To identify which of 10 crystals of space group I4/mmm has a volume per atom of 13.5 Å³, within 0.2 Å³, candidates are calculated singly with PBE+U in VASP.

The mean atomic mass of each candidate is already known and is listed below.

| candidate | mean atomic mass (u) |
|---|---|
| Ba3Ni2O5F2 | 54 |
| BaV2Ag2O7 | 47 |
| EuRh2SiP | 83 |
| Ba2Tl2FeO6 | 76 |
| Sr3Ni2O5F2 | 42 |
| Ba2LaMn2O7 | 53 |
| KNa2Fe2F7 | 27 |
| Ca2In2NiO6 | 42 |
| Ca3V2O5F2 | 28 |
| Rb2FeAgF6 | 45 |

Among crystals of space group I4/mmm, those with a higher mean atomic mass have mostly had a larger volume per atom in earlier results, and the search uses this as a guide. First, Ca3V2O5F2 is calculated. Its volume per atom is 13.0 Å³. The value lies below the target, so Sr3Ni2O5F2, whose mean atomic mass is higher at 42 u, is calculated next. It gives 13.5 Å³. This crystal therefore meets the criterion, and the search stops after two runs.